The question addressed is which of 10 crystals that contain fluorine has a band gap of 0.9 eV, within 0.2 eV. The band gap is calculated one candidate at a time with PBEsol in Quantum ESPRESSO. Relaxation of the crystal structures was carried out earlier with r2SCAN.

For all candidates, the mean atomic mass is known in advance. The values are given in the following table.

| candidate | mean atomic mass (u) |
|---|---|
| BaCdPF (P4/nmm) | 74.93 |
| BaSnF6 (R-3) | 46.25 |
| CaF2 (fluorite) | 26.02 |
| CaClF (P6_3/mmc) | 31.51 |
| K2SiF6 (Fm-3m) | 24.47 |
| MgF2 (rutile) | 20.77 |
| CdF2 (fluorite) | 50.14 |
| Li2TiF6 (P4_2/mnm) | 19.53 |
| MgF2 (fluorite) | 20.77 |
| K2PbF6 (Fm-3m) | 44.38 |

Earlier results for crystals that contain fluorine show that those with a higher mean atomic mass mostly have a smaller band gap. This trend is used to guide the choice of candidates.

A first calculation was made for K2PbF6, giving 3.6 eV. That is too high, so the next candidate should have a higher mean atomic mass: BaCdPF, with a mean atomic mass of 74.93 u. It gives 1.0 eV. The target of 0.9 eV is met by this crystal, so the search is ended here.